The task: find the biaxial strain in the (110) plane at which Ta (bcc) has a Fermi velocity of 5.87 ×10⁵ m/s, to within 0.03 ×10⁵ m/s. We compute with PBEsol in GPAW. Runs are possible at 0, +1.5, +3 and +4.5 %, and at no other setting.

A first run at 0 % returns 6.04 ×10⁵ m/s. The run at the extreme setting returns a value above the target. This leaves settings on one side only, and the next candidate there is +3 %. It yields 5.64 ×10⁵ m/s. A straight line through the last two runs reaches the target at about +1.3 %. The nearest available setting, +1.5 %, gives 5.88 ×10⁵ m/s. This matches the target 5.87 ×10⁵ m/s within the tolerance, so no further run is needed. The search uses three runs.